**Using the biaxial strain in the (0001) plane to bring the mean nearest-neighbour distance of SnS2 (CdI2 type) to a wanted value**

The task in this exercise is to find the biaxial strain in the (0001) plane that brings the mean nearest-neighbour distance of SnS2 (CdI2 type) to 2.578 Å, to within 0.001 Å, using PBE+D3 as implemented in VASP. Calculations are available only at the following settings: -1, -0.5, 0, +0.5 and +1 %.

To start, we try 0 %, which gives 2.588 Å.

Recall that stretching a crystal usually moves its atoms apart. The value so far being too high, the next run takes -1 %, and the result is 2.578 Å.

Since this result is within the tolerance of the target, no further run is needed.